# Search among crystals of space group P4mm for a set degree of spin polarisation near the Fermi level

There are 13 crystals of space group P4mm. We need one with a degree of spin polarisation near the Fermi level of 66.06 % within 2.00 %. Each candidate is run separately with LDA in CP2K. The crystal structures were relaxed beforehand with PBEsol.

Known mean atomic mass for all candidates:

| candidate | mean atomic mass (u) |
|---|---|
| CdFeNiPb | 108.54 |
| FeNiHgPb | 130.58 |
| AlFeCoNi | 50.11 |
| Mn2Cu2SbAs | 72.27 |
| Mn3CuAs2 | 63.03 |
| ZnFeNiPb | 96.78 |
| Cr2Cu2AsP | 56.16 |
| Mn3GaCo3Ge | 60.50 |
| FeNiAgPb | 107.40 |
| MnFe2Co | 56.39 |
| MnCdCoSi | 63.59 |
| Mn2Zn2SbAs | 72.89 |
| MnAlCdCu | 64.47 |

Earlier results for crystals of space group P4mm show that a higher mean atomic mass mostly goes with a higher degree of spin polarisation near the Fermi level. This guides the choice. We start with Mn3CuAs2. Result: 28.84 %. Too low, so we look for a higher mean atomic mass. FeNiAgPb has 107.40 u. It gives 65.68 %. The target was 66.06 %. This crystal meets it, so the search stops.